Which share of Cu replaced by Mn brings NiCu3 (Cu3Au type) to the set density of states near the Fermi level

The question is at which share of Cu replaced by Mn the density of states near the Fermi level of NiCu3 (Cu3Au type) comes to 0.50 states/eV per atom, within 0.01 states/eV per atom. It is settled by WC calculations run in SIESTA. Relaxation was done separately, with PBEsol, ahead of these calculations. Runs are possible only at 0, 4.17, 8.33 and 16.67 %.

Run one is at 0 % and gives 0.55 states/eV per atom.
Since the first run was at the end of the range and already came out too high, the search can move in one direction only. 8.33 % gives 0.47 states/eV per atom.
Following a straight line through the last two runs, about 5.2 % should hit the target. At 4.17 %, the nearest setting available, the result is 0.50 states/eV per atom.
This is within the tolerance, so the search ends.